Hf3Nb2N5 (R-3m): volume per atom against pressure

For Hf3Nb2N5 (R-3m), the pressure is adjusted until the calculated volume per atom lies within 0.02 Å³ of 10.86 Å³. All runs use PET-OMAD-S in UPET 0.3.1. Only the settings 0, 3, 6 and 12 GPa can be computed.

Run 1: at 0 GPa, result 11.00 Å³.

The current result is too high, and pressure lowers the volume per atom. The search therefore moves to 3 GPa. Result: 10.87 Å³.

The deviation from 10.86 Å³ is within the tolerance. The search is complete after two runs.